Using LDA in VASP, I went through 15 crystals of two elements one at a time to find one with a density of 4.45 g/cm³, allowing 0.60 g/cm³.

For every candidate the mean atomic mass was already available, as listed below.

\begin{tabular}{lrr}
\hline
candidate & structure & mean atomic mass (u) \\
\hline
In2O3 & Ia-3 & 55.5 \\
NbH & I4/mmm & 47.0 \\
In2Se3 & C2/m & 93.3 \\
SiO2 & P3\_121 & 20.0 \\
LuSe & rock salt & 127.0 \\
VSi2 & P6\_222 & 35.7 \\
Tl2Te & antifluorite & 178.8 \\
IrTc & CsCl type & 144.6 \\
AgCl & P6\_3/mmc & 71.7 \\
HfIr3 & Cu3Au type & 188.8 \\
RuSi & P2\_13 & 64.6 \\
AlN & rock salt & 20.5 \\
ZrOs3 & Cu3Au type & 165.5 \\
LaP & rock salt & 84.9 \\
CuO & C2/c & 39.8 \\
\hline
\end{tabular}

For crystals of two elements, a higher mean atomic mass had mostly gone with a higher density in earlier results. I chose candidates with that in mind.

1. My first pick was NbH, with a result of 8.07 g/cm³.
2. Too high, so I moved to a lower mean atomic mass and tried SiO2, whose mean atomic mass is 20.0 u. The result was 2.72 g/cm³.
3. The last two points, on a straight line, pointed to a mean atomic mass of about 28.7 u. Among the remaining crystals, VSi2 with 35.7 u was closest. It gave 4.86 g/cm³.

Since that was close enough to 4.45 g/cm³, this crystal was the one sought.